Here I look among 13 crystals that contain tellurium for one with a density of 5.307 g/cm³ within 0.200 g/cm³, calculating each candidate in turn with PBEsol in VASP.

The mean atomic mass of each candidate is already known and listed below.

```
candidate           mean atomic mass (u)
Mg3Te2Se (Imm2)                       68
Mg5TeSe2S2 (I4mm)                     47
CaTe (zinc blende)                    84
Nb5TeSeS2 (Cm)                        82
AlAgTe2 (P-4m2)                       98
BaAuTeF (P4/nmm)                     120
Zn2Cd2Te2SeS (Pm)                     90
KScTe2 (R-3m)                         85
GaIn3Te2S4 (Cm)                       80
YAgTeS (R3m)                          89
Zn6Te5O (P31m)                        87
MgMnTe2 (Cm)                          84
PdTe (rock salt)                     117
```

In earlier results for crystals that contain tellurium, the density is mostly higher when the mean atomic mass is higher. This tells me which candidate to try.

First I calculate Mg3Te2Se: 3.660 g/cm³. The result is below the target. Next I try CaTe, whose mean atomic mass is higher (84 u), and obtain 3.226 g/cm³. Contrary to the rule of thumb, CaTe brings me further from the target. I note that the mean atomic mass is not all that counts and carry on. Since that falls short, I pick PdTe, with the higher mean atomic mass of 117 u. Its result is 9.312 g/cm³. A linear estimate from the last two results gives a mean atomic mass of about 95 u. The closest remaining candidate is AlAgTe2 (98 u), which yields 5.409 g/cm³. This is the crystal I was looking for, found after four runs.